Choosing among crystals that contain arsenic to match a set volume per atom

This page records a search among 10 crystals that contain arsenic for a volume per atom of 47.37 Å³, with a tolerance of 0.40 Å³. Each candidate is calculated in turn with r2SCAN in VASP 6.6.1.

We already have the mean atomic mass for all the candidates. It is given in the table below.

| candidate | structure | mean atomic mass (u) |
|---|---|---|
| Ga4SbAs2P | I-42m | 73 |
| LiRh2As | Heusler | 72 |
| Ga6As4PN | Pm | 64 |
| Cs2KAsI6 | Fm-3m | 114 |
| Al2In4B2Sb3As5 | C2 | 80 |
| Sr2Pd4BiAs2P | P4mm | 99 |
| Ga2AsN | Cm | 57 |
| Al4AsP3 | Pmm2 | 34 |
| Ga2CdPbAs4 | I-42m | 95 |
| Ga3In4As6P | R3m | 82 |

Earlier results for crystals that contain arsenic show that those with a higher mean atomic mass mostly have a larger volume per atom, which guides the choice.

The search begins with LiRh2As, giving 12.73 Å³.

This is below the target, so we move to a crystal with a higher mean atomic mass, namely Cs2KAsI6 (114 u), which gives 47.48 Å³.

That matches the target of 47.37 Å³, and the search stops after two runs.